Which strain along [010] under uniaxial stress puts the minimum direct gap of Li12Au4SO11 (Amm2) at 1.641 eV, within 0.007 eV? Calculations with PBEsol in the unnamed code settle it. Runs are only available at -0.75, 0, +0.75 and +1.5 %.

First run at 0 %, result 1.655 eV. Too high. With one point the direction is unclear, so a second run at +0.75 % gives 1.619 eV. Neither 0 % nor +0.75 % gets within the tolerance of the target, although 1.641 eV lies between their results and no setting exists between them. 0 % is closest with 1.655 eV, and interpolating between the two gives about +0.29 %.